I want to find the pressure at which WSiO5 (I4mm) has a lattice parameter a of 4.9226 Å, to within 0.0010 Å. The runs use PBE in VASP. Runs are possible only at the following settings: 0, 1.5, 3 and 6 GPa.

The run at 3 GPa comes out at 4.9366 Å.

So far the result is too high. It is known that pressure usually shortens the lattice parameters. That points to 6 GPa as the next setting, and it gives 4.9231 Å. The result is within the tolerance, so no further runs are needed. The search took two runs in total.